Question: at which biaxial strain in the (100) plane does the strain normal to the plane of TiTa (P4/nmm) reach 4.25 %, within 0.60 %? Answered with SevenNet-l3i5 calculations in SevenNet 0.13.0. Runs are limited to -3, -1.5, +1.5 and +3 %.

The first run, at -3 %, gives 5.42 %.

The last result is too high, and a crystal that is stretched in a plane usually gets thinner across it. The next run therefore uses -1.5 % and gives 2.56 %.

Result of the search: no suitable setting. The neighbouring settings -3 % and -1.5 % give results on either side of 4.25 %, both outside the tolerance. -3 % comes closest, with 5.42 %. On a straight line between the two results, 4.25 % is reached at about -2.4 %.